Using PBE in CP2K 2026.2, we searched for the pressure that brings the mean nearest-neighbour distance of Pt3Sn (Cu3Au type) to 2.849 Å, with a tolerance of 0.002 Å. The set of settings we were able to run comprises 0, 2.5, 5 and 7.5 GPa and nothing else.

The search opened with a run at 0 GPa, which gave 2.882 Å.

Since pressure usually brings the atoms closer together, and the value found so far was too high, the search shifted to 2.5 GPa, where the result was 2.870 Å.

The last two runs, joined by a straight line, point to about 6.9 GPa. At 7.5 GPa, the nearest setting we could use, the calculation gave 2.849 Å.

This lies within the tolerance, so the search ended here after three runs.